We search 12 crystals of three elements for a density of 4.0 g/cm³, within 0.2 g/cm³. Each candidate is calculated in turn with HSE06 in the unnamed code.

For each candidate, the mean atomic mass is known in advance. The values are:

| candidate | structure | mean atomic mass (u) |
|---|---|---|
| CaCuO2 | P4/mmm | 33.9 |
| ZrSiC2 | P-4m2 | 35.8 |
| ZnSiP2 | I-42d | 38.9 |
| Pb2TeSe | C2/m | 155.2 |
| SrSiO3 | cubic perovskite | 32.7 |
| ZrSnO4 | Pmma | 45.7 |
| Ti4C3N | Pm-3m | 30.2 |
| SiGe3C4 | Cm | 36.8 |
| Ti3CrN4 | Pm-3m | 31.5 |
| CaTiO3 | I4/mcm | 27.2 |
| Li2CO3 | P6_3/mmc | 12.3 |
| AlCuRu2 | Heusler | 73.2 |

For crystals of three elements, a higher mean atomic mass mostly goes with a higher density. The choice of candidate follows this.

The search begins with SiGe3C4. The calculated density is 5.3 g/cm³.

The result exceeds the target. We move to Li2CO3, with a lower mean atomic mass of 12.3 u, and get 2.1 g/cm³.

The linear estimate for the mean atomic mass is about 26.8 u. CaTiO3 comes closest among the remaining candidates, at 27.2 u. Result: 4.1 g/cm³.

This meets the target of 4.0 g/cm³. The search ends here.